# Searching films that contain sulfur for a given electron affinity

Here the search is over 17 films that contain sulfur for an electron affinity of 4.110 eV, allowing 0.100 eV. The calculations are done one at a time with PBE in GPAW. The band gap values below come from earlier calculations, one for each candidate.

```json
[
  {"candidate": "SnS(010)", "crystal structure": "Pnma", "film": "8.0 Å", "band gap (eV)": 1.0},
  {"candidate": "ScInS3(10-10)", "crystal structure": "P6_3/mmc", "film": "3.6 Å", "band gap (eV)": 0.7},
  {"candidate": "Zn2Hg2SeS3(11-20)", "crystal structure": "P3m1", "film": "10.2 Å", "band gap (eV)": 1.2},
  {"candidate": "Zn4TeSe2S(11-20)", "crystal structure": "P3m1", "film": "8.2 Å", "band gap (eV)": 1.9},
  {"candidate": "Pb5Se2S3(010)", "crystal structure": "Immm", "film": "9.2 Å", "band gap (eV)": 0.9},
  {"candidate": "TiCu4S4(001)", "crystal structure": "I-42m", "film": "10.7 Å", "band gap (eV)": 0.9},
  {"candidate": "Pb5TeS4(100)", "crystal structure": "C2/m", "film": "12.4 Å", "band gap (eV)": 0.8},
  {"candidate": "Cs2C2SN2O(100)", "crystal structure": "–", "film": "8 Å, O at the surface", "band gap (eV)": 4.1},
  {"candidate": "Si5S2O8(001)", "crystal structure": "–", "film": "9 Å, S at the surface", "band gap (eV)": 2.9},
  {"candidate": "Zn2SeS(11-20)", "crystal structure": "R3m", "film": "7.9 Å", "band gap (eV)": 2.1},
  {"candidate": "SrS(110)", "crystal structure": "rock salt", "film": "8.6 Å", "band gap (eV)": 2.2},
  {"candidate": "Co2SbAsS2(001)", "crystal structure": "P2_1", "film": "11.5 Å", "band gap (eV)": 0.2},
  {"candidate": "Mg2TeS(001)", "crystal structure": "–", "film": "12 Å, S at the surface", "band gap (eV)": 1.1},
  {"candidate": "Pb5Se4S(100)", "crystal structure": "Immm", "film": "4.4 Å", "band gap (eV)": 1.5},
  {"candidate": "Mg2ZnTe2S(11-20)", "crystal structure": "P3m1", "film": "6.5 Å", "band gap (eV)": 2.1},
  {"candidate": "Ge5Te4S(010)", "crystal structure": "Cm", "film": "4.2 Å", "band gap (eV)": 0.8},
  {"candidate": "CdS(110)", "crystal structure": "zinc blende", "film": "6.2 Å", "band gap (eV)": 1.7}
]
```

In films that contain sulfur, the band gap and electron affinity have tended to move in opposite directions in earlier results: a larger band gap mostly means a smaller electron affinity. That guides the search.

Starting with Mg2ZnTe2S(11-20), the calculated electron affinity is 3.602 eV. Since the result is too low, I moved to a crystal with a smaller band gap, namely CdS(110) (1.7 eV), which gives 4.155 eV. With this result the crystal counts as a match for 4.110 eV, and no further candidates need to be checked.